Our question concerns In6Se5S (single layer): which biaxial strain in its plane yields a film height of 5.424 Å within 0.010 Å? We proceed by running PET-MAD-S 1.6 calculations in UPET 0.3.1. Calculations are available only at -2.4, -1.2, 0, +1.2 and +2.4 %, so the answer has to be one of these settings.

We begin at 0 % and obtain 5.377 Å. This is too low, and a single run does not tell us which way to move, so a second run is made at -1.2 %. It gives 5.423 Å. Since this is within the tolerance of the target value, the search is complete after two runs.